**Selection by maximum zone-centre phonon frequency without LO shift among crystals that contain chromium**

This entry records a search among 14 crystals that contain chromium for one with a maximum zone-centre phonon frequency without LO shift of 519 cm⁻¹, to within 30 cm⁻¹. Candidates are calculated one after another using PBE in SIESTA 5.4.2.

For all candidates, the mean atomic mass is available in advance. The values are as follows.

```
candidate	structure	mean atomic mass (u)
ZrCrMo2	P2/m	84
Cr3GaN	Pm-3m	48
CrN	WC type	33
ScCrMo2	P2/m	72
CrIr3	Cu3Au type	157
CrMoN2	Pmm2	44
Cr2FeRuN	P4/mmm	55
ZrCrN2	P-6m2	43
CrH2	fluorite	18
LiCrRu2	Heusler	65
CrW2O9	Cmmm	47
CrMoO6	P4/mmm	30
NaCrS2	R-3m	35
CrBrCl	P4/nmm	56
```

The choice is guided by a trend seen in earlier results for crystals that contain chromium: where the mean atomic mass is higher, the maximum zone-centre phonon frequency without LO shift is mostly lower. The first calculation, for CrN, yielded 577 cm⁻¹. As the value is too high, the search moved to a higher mean atomic mass, choosing ZrCrN2 (43 u). The calculation gave 607 cm⁻¹. The rule of thumb did not hold for ZrCrN2, whose result lies further from the target. The mean atomic mass alone is not decisive, so the search proceeds. As the value is too high, the search moved to a higher mean atomic mass, choosing Cr2FeRuN (55 u). The calculation gave 684 cm⁻¹. Against expectation, Cr2FeRuN gave a result further from the target. The mean atomic mass does not account for everything, and the search goes on. As the value is too high, the search moved to a higher mean atomic mass, choosing ScCrMo2 (72 u). The calculation gave 282 cm⁻¹. The straight line through the two latest results met the target at a mean atomic mass of about 62 u, and LiCrRu2, at 65 u, was the nearest candidate left. It gave 514 cm⁻¹. The result matches the target of 519 cm⁻¹, so this is the crystal that was looked for. The search took five runs.